The task is to find the biaxial strain in the (0001) plane at which the band gap of CdCl2 (R-3m) reaches 3.132 eV, within 0.020 eV. We answer this with PBE+D4 calculations in CP2K. In this workflow the setting can take the values 0, +1.5, +3 and +4.5 % and nothing in between.

The search begins with a run at 0 %, which gives 3.372 eV.

The first run used the setting at one end of the available range, and its result was too high. That leaves only the settings on one side, so the workflow moves on to +1.5 %, which gives 3.252 eV.

Drawing a straight line through the last two results, we expect the target near +3.0 %. We run the closest available setting, +3 %, and get 3.122 eV.

This meets the target within the tolerance, and the search is complete after three runs.

The runs from this workflow are gathered in the table below, in the order of execution.

| strain (%) | band gap (eV) |
|---|---|
| 0 | 3.372 |
| 1.5 | 3.252 |
| 3 | 3.122 |